For Ca2TiSiO6 (Fm-3m), I searched for the biaxial strain in the (001) plane that gives a band gap of 2.747 eV within 0.020 eV, using calculations with r2SCAN in the unnamed code. I could only run the calculations at 0, +1.5, +3 and +4.5 %.

My first run, at +3 %, gave 2.639 eV. Since the result was too low and a single run did not show the direction, I ran a second calculation at 0 %, which gave 2.881 eV.

I drew a straight line through my last two results, which crosses the target near +1.7 %. The nearest setting available was +1.5 %, giving 2.747 eV. That is close enough to the target of 2.747 eV, and the search ended after three runs.